For Si5Ge6Sn (Pm), which strain along [100] under uniaxial stress gives a uniaxial stress of 1.02 GPa, to within 0.20 GPa? Calculations with PBE, run in VASP, will tell us. Calculations are possible at -1.6, -0.8, +0.8 and +1.6 %, but not at any setting in between.

The first run, at -1.6 %, gives -2.03 GPa. At this stage the value is too low. We know that more stretching needs more tensile stress, so we move to -0.8 % and obtain -1.02 GPa. From a straight line through the two most recent points, the target lies near +0.82 %. At +0.8 %, the nearest available setting, the result is 0.97 GPa. The target of 1.02 GPa is met within the tolerance, and the search ends here.